This section seeks the biaxial strain in the (0001) plane that brings the band gap of GaAsO4 (P3_121) to 3.141 eV within 0.002 eV, using a series of PBE calculations in Quantum ESPRESSO 7.5. The set of settings at which calculations were possible is limited to -2, -1, 0, +1 and +2 %.

The search begins at +1 %, where the value obtained is 3.095 eV. This value is too low. Since a single run does not indicate in which direction to proceed, a second calculation is made at 0 %, which yields 3.127 eV.

The change was in the right direction but insufficient. Continuing in the same direction, a calculation at -1 % gives 3.142 eV. The result is therefore within the tolerance, and the search concludes. Interpolating between the calculated points, a value of exactly 3.141 eV would correspond to roughly -0.93 %.